Screening films with (10-10) faces for a chosen electron affinity

In this exercise, the electron affinity of 9 films with (10-10) faces is calculated candidate by candidate with LDA in SIESTA, until one is found at 2.81 eV within 0.07 eV. Before these calculations, the structures were relaxed with a different method, PBE.

We begin from the values of band gap found in earlier calculations, which are given for each candidate in the table.

| candidate | crystal structure | film | band gap (eV) |
|---|---|---|---|
| GaAs(10-10) | wurtzite | 14.0 Å | 0.67 |
| HgTe(10-10) | P3_221 | 11.0 Å | 1.02 |
| ZnSe(10-10) | wurtzite | 7.0 Å | 1.95 |
| Zn3Cd3TeSe3S2(10-10) | P31m | 6.3 Å | 2.08 |
| ZnS(10-10) | P6_3mc | 4.4 Å | 0.64 |
| Sc2AlN3(10-10) | P-3m1 | 8.1 Å | 0.73 |
| Rb2SnF6(10-10) | P-3m1 | 21.4 Å | 4.85 |
| MgO(10-10) | wurtzite | 8.6 Å | 2.76 |
| SiC(10-10) | P6_3mc | 8.0 Å, H-capped | 2.70 |

Since earlier results for films with (10-10) faces show that a larger band gap mostly accompanies a smaller electron affinity, we let the band gap guide the choice.

The first calculation, for GaAs(10-10), yields an electron affinity of 4.34 eV.

As the result is too high, we proceed to MgO(10-10), whose band gap of 2.76 eV is larger. The calculation gives 2.78 eV.

The value is within the tolerance of the target, and this crystal is the one sought.